Finding the share of Zr replaced by Hf that gives BaZrS3 (Pnma) the wanted density

To find the share of Zr replaced by Hf that brings the density of BaZrS3 (Pnma) to 4.312 g/cm³, within a tolerance of 0.060 g/cm³, a sequence of r2SCAN calculations was run with VASP. Only the settings 0, 25, 50, 75 and 100 % are accessible to the calculations, which restricts the comparison to these points.

The search begins at 100 %, where the result is 5.577 g/cm³.
A value that is too high at the very end of the range leaves only the settings on one side to be tried, and the search accordingly moved to 50 %, where the result was 4.926 g/cm³.
A linear estimate based on the two latest runs gives roughly 3 %, and the calculation at the closest available setting, 0 %, returns 4.289 g/cm³.
This lies within the tolerance, and the search ended there.